The question is at which biaxial strain in the (11-20) plane the volume per atom of Al2GaAs3 (P3m1) reaches 22.56 Å³, within 0.06 Å³. Calculations with PET-OMAD-S in UPET answer it. The permitted settings are -2, -1, 0, +1 and +2 %. Runs at other settings are not possible.

At 0 % the result is 22.85 Å³.
The result up to now is too high. The relevant fact is that stretching a crystal usually gives it more volume. This points toward -1 %. At -1 % the value is 22.54 Å³.
This is close enough to the target. No further runs are needed.
The exact target of 22.56 Å³ corresponds to roughly -0.94 %. This follows from interpolation between the runs.